For Al2GaSb3 (Imm2), we want a volume per atom of 30.478 Å³ (within 0.030 Å³) and ask which strain along [010] under uniaxial stress gives it. Calculations with PBE in VASP were used to find out. Only the settings -2, -1, 0, +1 and +2 % were possible for the runs.

We started at 0 % and got 30.178 Å³. So far the value is too low. We know that stretching a crystal usually gives it more volume, so the next step was +2 %, which gave 30.489 Å³. We stopped here, since this result is within the tolerance. In total the search took two runs. To hit 30.478 Å³ exactly, interpolation between the runs suggests a setting of about +1.93 %.